The share of S replaced by Se at which ZnHgSnS4 (I-4) reaches a given longitudinal speed of sound

Task: find the share of S replaced by Se at which ZnHgSnS4 (I-4) has a longitudinal speed of sound of 3.07 km/s, within 0.01 km/s. The runs use PET-OMAD-S in UPET 0.3.1. The available settings are 25, 50, 75 and 100 %, and no others.

The calculation at 75 % comes first. It gives 2.96 km/s. This is too low. One run does not show which way to go. So a second run is made at 100 %. It gives 2.85 km/s. From the last two runs, a straight line puts the target at about 50 %. The nearest setting is 50 %. There we get 3.07 km/s. The value lies within the tolerance, so we stop.

The table gives every run from above, in the order of calculation.

```
share replaced (%)  longitudinal speed of sound (km/s)
75                                                2.96
100                                               2.85
50                                                3.07
```